Which of the crystals that contain oxygen has the wanted band gap

Which of 11 crystals that contain oxygen has a band gap of 4.0 eV, within 0.2 eV? We calculate the band gap for one candidate at a time with r2SCAN+D4 in VASP. Before these calculations, each structure was relaxed with PBEsol. The table gives the known mean atomic mass of each candidate.

```
candidate  structure  mean atomic mass (u)
Al2O3           C2/m                    20
MgZnCdO3        P3m1                    42
Ga2O3           C2/m                    37
SiO2          P3_221                    20
LiClO4      P4_2/nmc                    18
Cd3Te3O10       P2_1                    55
In2O3           Pnma                    56
Mg3Al2O6         R3m                    20
ZnCd2CuO4       Amm2                    52
CsAuO2      P6_3/mmc                    90
Mg2ZnO3        P-3m1                    27
```

For crystals that contain oxygen, earlier results show that a higher mean atomic mass mostly goes with a smaller band gap. This guides the choice.

We start with CsAuO2, which gives 0.0 eV. This lies below the target. We move to a lower mean atomic mass and pick ZnCd2CuO4 (52 u). It gives 0.1 eV. Since the value is too low, the next candidate has a lower mean atomic mass. That is LiClO4, with 18 u. Its result is 6.2 eV. Assuming a straight line through the last two results, the target lies at a mean atomic mass of about 30 u. We pick Mg2ZnO3, whose mean atomic mass of 27 u is closest, and get 3.9 eV. So this crystal is the one. The search took four runs.